On the pressure required for a given lattice parameter a of NaTlO2 (R-3m)

To find the pressure at which NaTlO2 (R-3m) has a lattice parameter a of 3.3683 Å (within 0.0020 Å), I ran a series of PBEsol calculations in VASP. Runs are possible at 0, 1.5, 3 and 4.5 GPa and at no other settings.

At 3 GPa, the calculation gives 3.3405 Å. Because pressure usually shortens the lattice parameters, and the current value is too low, the appropriate next step is 1.5 GPa. The run there gives 3.3536 Å. Linearly, the target would be reached at about −0.2 GPa. The nearest setting available is 0 GPa, and it yields 3.3677 Å. That is close enough to the target of 3.3683 Å, and the search concludes after three runs.